### Search of crystals that contain aluminium for a wanted longitudinal speed of sound

It was to be found which of 8 crystals that contain aluminium reaches a longitudinal speed of sound of 10.5 km/s, within 0.2 km/s. For this, the candidates were calculated one at a time with PET-OMAD-S+D3(BJ), using UPET 0.3.1.

The table below gives the volume per atom for each candidate, as obtained in earlier calculations.

| candidate | structure | volume per atom (Å³) |
|---|---|---|
| Al3Ga2In5As10 | Pm | 24.65 |
| Al3GaIn2Sb2As4 | C2 | 25.65 |
| Y2Sc2AlN5 | R3m | 11.52 |
| AlB5P3N3 | Cm | 11.67 |
| Sc4AlInN6 | C2/m | 10.67 |
| YAl2In2N5 | Cm | 13.38 |
| AlN | zinc blende | 10.31 |
| Al2AsP | P-4m2 | 21.06 |

The candidates were chosen with the help of earlier results for crystals that contain aluminium, in which a larger volume per atom mostly goes together with a lower longitudinal speed of sound.

1. The first calculation was done for YAl2In2N5 and gave a longitudinal speed of sound of 6.3 km/s.
2. Too low, so the search moved to a smaller volume per atom, choosing AlN at 10.31 Å³. It gave 10.4 km/s.

The target of 10.5 km/s is met within the tolerance, so this crystal is the one that was sought.